# The work function across films that contain silicon and the search for a target value

The target is a work function of 4.237 eV, within 0.070 eV, among 10 films that contain silicon. We evaluate the candidates singly with PBEsol in Quantum ESPRESSO. Each candidate already has a calculated mean nearest-neighbour distance, shown in the table.

| candidate | crystal structure | film | mean nearest-neighbour distance (Å) |
|---|---|---|---|
| WSi2(001) | I4/mmm | 11.7 Å | 2.5581 |
| ZrCo2Si2(100) | I4/mmm | 7.4 Å | 2.3194 |
| MgScPtSi(10-10) | P6_3mc | 3.7 Å | 2.4514 |
| NiRuSi2(100) | P2_1 | 4.6 Å | 2.3096 |
| BaPtSi(001) | P2_13 | 13.3 Å | 2.5920 |
| Co2NiSi6(11-20) | P-3m1 | 5.6 Å | 2.2809 |
| Pt2SiGe(010) | P2_1/m | 3.7 Å | 2.4383 |
| TiPdSi2(100) | Pmn2_1 | 7.8 Å | 2.4936 |
| HfTiSi2(010) | Pmc2_1 | 10.2 Å | 2.4950 |
| ScSi(001) | Cmcm | 7.3 Å | 2.5506 |

Earlier work on films that contain silicon shows the work function mostly falling as the mean nearest-neighbour distance rises, so candidates with a larger mean nearest-neighbour distance are expected to have a smaller work function.

The first candidate is Pt2SiGe(010), and its work function comes out as 4.943 eV.

The result exceeds the target. We therefore pick WSi2(001), whose mean nearest-neighbour distance is larger at 2.5581 Å, and obtain 4.528 eV.

Too high. The next candidate, BaPtSi(001), has a larger mean nearest-neighbour distance (2.5920 Å) and yields 3.082 eV.

The screening stops at this point. For the target of 4.237 eV, the results so far and the guiding rule call for a mean nearest-neighbour distance between 2.5581 Å and 2.5920 Å. None of the candidates still untried lies in that interval. Of the crystals computed, WSi2(001) comes closest, with 4.528 eV.